Lattice parameter c of VS2 (CdI2 type) as a function of share of S replaced by Sb

The share of S replaced by Sb at which the lattice parameter c of VS2 (CdI2 type) reaches 5.606 Å, within 0.005 Å, is sought by calculations with PBE+D3(BJ) in VASP. Only the settings 0, 5.56, 12.5 and 25 % are available for runs.

At 25 %, a value of 6.052 Å is obtained in the first run. 5.56 % was chosen next and gave 5.620 Å. It was selected because the first run, made at an extreme setting, gave a value that was too high, which leaves only the settings on one side. Since the target was approached but not reached, the next run is made further on, at 0 %, giving 5.607 Å. The result is close enough to 5.606 Å, so the search is ended. In total, three runs were made.

All runs are reported below in the sequence in which they were performed.

| share replaced (%) | c (Å) |
|---|---|
| 25 | 6.052 |
| 5.56 | 5.620 |
| 0 | 5.607 |